For Cs2SnPbBr6 (P4/mmm), the maximum zone-centre vibration frequency is to be brought to 198 cm⁻¹, within 3 cm⁻¹, by varying the share of Br replaced by Cl. Calculations with PET-OMAD-S in UPET supply the values. Calculations are available only at 16.7, 50, 83.3 and 100 %.

The search begins at 50 %, which gives 236 cm⁻¹.

This is too high, and one run does not show which direction to take. A second run at 16.7 % gives 198 cm⁻¹.

The target was 198 cm⁻¹. This result is within the tolerance, so no further run is needed.